We ask at which pressure the lattice parameter b of Ge3SnSe3S (Pm) reaches 3.83 Å, within 0.01 Å, and answer this with LDA calculations in SIESTA. No settings other than 0, 1, 2 and 4 GPa were considered in the runs.

At 0 GPa, the initial run returns 3.89 Å. The current value is too high, and the physics offers a clear guide here: pressure usually shortens the lattice parameters. Following this, the search turns to 1 GPa, where the value is 3.88 Å.

The last step went in the right direction but not far enough, so the next run goes further, to 2 GPa. It gives 3.86 Å. A straight line through the last two runs reaches the target at about 3.5 GPa. The nearest available setting is 4 GPa, which gives 3.83 Å. That result is close enough to the target, so no further runs are needed. In total the search took four runs.

The runs discussed so far are gathered below, arranged in the sequence in which they were performed.

| pressure (GPa) | b (Å) |
|---|---|
| 0 | 3.89 |
| 1 | 3.88 |
| 2 | 3.86 |
| 4 | 3.83 |